# On the pressure required for a given Fermi velocity of LiCu2Si (Heusler)

The task is to find the pressure at which the Fermi velocity of LiCu2Si (Heusler) reaches 11.19 ×10⁵ m/s, within 0.03 ×10⁵ m/s. This is answered by calculations with r2SCAN in VASP 6.6.1. Calculations can be carried out only at the following settings: 0, 5, 10, 15 and 20 GPa.

A first run is made at 0 GPa. It gives 11.01 ×10⁵ m/s. The first run, at the extreme setting, gave a value that was too low, which leaves only one direction open. The run at 5 GPa comes next and yields 11.20 ×10⁵ m/s.

The target is thus met within the tolerance, and the search concludes after two runs. By interpolation between the runs, a value of exactly 11.19 ×10⁵ m/s corresponds to about 4.74 GPa.